### Finding the biaxial strain in the (0001) plane that gives AlGa4P5 (R3m) a set volume per atom

The task: find the biaxial strain in the (0001) plane that gives AlGa4P5 (R3m) a volume per atom of 20.33 Å³, within 0.03 Å³. We calculate with PET-OMAD-S+D3(BJ) in UPET. We can run the calculation only at 0, +0.8, +1.6 and +2.4 %.

We begin with 0 %. This gives 19.63 Å³.

Our current result is too low. Because stretching a crystal usually gives it more volume, we choose +1.6 % next. That run gives 20.10 Å³.

The last two runs give a linear estimate of about +2.38 %. We choose +2.4 %, the closest setting, and find 20.33 Å³.

This lies within the tolerance of the target, so the search ends.